## Search among crystals that contain cadmium for a crystal with the wanted band gap

Candidates come from a set of 13 crystals that contain cadmium, and r2SCAN calculations in VASP give the band gap of each in turn until one reaches 1.397 eV, within 0.090 eV. A relaxation with PBEsol precedes these calculations and supplies the crystal structures.

We already know the mean atomic mass of each candidate. The values follow.

| candidate | mean atomic mass (u) |
|---|---|
| CdSn2Pb3Se6 (Cmmm) | 120 |
| Cd2Sb2O7 (Fd-3m) | 53 |
| Al4CdCo (Pmma) | 47 |
| CdSnTeSe (P3m1) | 109 |
| Zn3CdTe4 (Pm) | 102 |
| Cd2SeS (Pmc2_1) | 84 |
| Cd4SnTe4Se (R3m) | 116 |
| ZnCdCu4Pb2Te8 (Amm2) | 117 |
| MgCd2Se2S (Cmc2_1) | 73 |
| CdAl2O4 (Imma) | 33 |
| Cd2Pb2Sb3P (C2) | 129 |
| Zn3CdHgS5 (R3m) | 67 |
| Ga2CdO4 (spinel) | 45 |

Earlier results for crystals that contain cadmium show that those with a higher mean atomic mass mostly have a smaller band gap. This guides the choice of the next candidate.

A calculation on Cd2Pb2Sb3P opens the search and returns 0.000 eV.

This is too low, so the next candidate has a lower mean atomic mass: Cd2SeS, at 84 u. It gives 1.358 eV.

The search therefore ends with this crystal as the one sought.